The question here concerns Ti2SiSnO8 (Pmmm): what pressure brings its mean nearest-neighbour distance to 1.863 Å, give or take 0.002 Å? Calculations with rigid-ion Morse, carried out in LAMMPS 22 Jul 2025, provide the answer. A run is possible at each of 0, 4, 8 and 16 GPa, and these are the only settings we can use.

A first calculation at 0 GPa returns 1.902 Å.

The result up to this point is too high. It is known that pressure usually brings the atoms closer together, so the setting has to be shifted accordingly, and with 8 GPa the calculation gives 1.881 Å.

From the last two points, a straight line hits the target at about 14.9 GPa. Running at 16 GPa, as close as the settings allow, yields 1.862 Å.

That is within the tolerance around the target of 1.863 Å, which brings the search to an end.